## Determination of the strain along [111] under uniaxial stress that gives MgO (rock salt) a specified uniaxial stress

Calculations with PBE in GPAW are used to find the strain along [111] under uniaxial stress at which the uniaxial stress of MgO (rock salt) comes to 9.375 GPa, to within 1.000 GPa. Calculations are available only at -3, -1.5, +1.5 and +3 %.

The first run, at −3 %, gives −9.708 GPa. So far the result is too low. It is known that more stretching needs more tensile stress. The search therefore moves to −1.5 %, and the result there is −4.858 GPa. The last two results, joined by a straight line, point to about +2.9 %. The nearest available setting is used, at +3 %, and gives 9.597 GPa. The result meets the target of 9.375 GPa within the tolerance, so the search stops after three runs.

The table below summarises every run described above, in the sequence in which it was performed.

| strain (%) | uniaxial stress (GPa) |
|---|---|
| −3 | −9.708 |
| −1.5 | −4.858 |
| 3 | 9.597 |